**Finding the biaxial strain in the (001) plane at which Cu3Ag3Sn2 (Pmm2) reaches a target strain normal to the plane**

At which biaxial strain in the (001) plane does the strain normal to the plane of Cu3Ag3Sn2 (Pmm2) reach -2.49 %, within 0.30 %? Calculations with MACE-MPA-0 in MACE should answer this. Keep in mind that runs are restricted to -2, -1, +1 and +2 %.

A first run at +1 % comes out at -1.33 %. So far the result is too high. We know that a crystal that is stretched in a plane usually gets thinner across it. That points to +2 %, which gives -2.52 %. That matches -2.49 % within the tolerance, so no more runs are needed. If exactly -2.49 % is wanted, interpolation between runs points to about +1.97 %.